### Searching over biaxial strain in the (110) plane for a target mean nearest-neighbour distance in BP (zinc blende)

For BP (zinc blende) I wanted the biaxial strain in the (110) plane at which the mean nearest-neighbour distance reaches 1.967 Å, within 0.001 Å. I searched for it with r2SCAN calculations in VASP 6.6.1. Runs can be done at -0.75, 0, +0.75 and +1.5 % and at no other setting.

The search began at -0.75 %, with a result of 1.950 Å. The current value is too low. Stretching a crystal usually moves its atoms apart, so I chose 0 % as the next setting. It gave 1.962 Å.

Closer, but not yet there. Going further, to +1.5 %, gave 1.972 Å. The last two runs put the target at about +0.75 % on a straight line. At +0.75 %, the nearest available setting, I got 1.967 Å. Since this lies within the tolerance, no further runs were needed. The search took four runs in total.